Finding the biaxial strain in the (111) plane that gives MgO (rock salt) the wanted static permittivity

The question here is what biaxial strain in the (111) plane brings the static permittivity of MgO (rock salt) to 12.07, to within 0.20. Calculations with PBE in Quantum ESPRESSO answer it. The runs are limited to the following settings: 0, +1.5, +3 and +4.5 %.

Run 1 at 0 % comes out at 11.15.

First run: an extreme setting, and the value is too low. There is nothing further out in that direction, so the search moves the other way. +3 % gives 13.40.

Drawing a straight line through the last two results puts the target near +1.2 %. I ran the nearest setting, +1.5 %, and got 12.16.

Close enough to the target of 12.07. Done after three runs.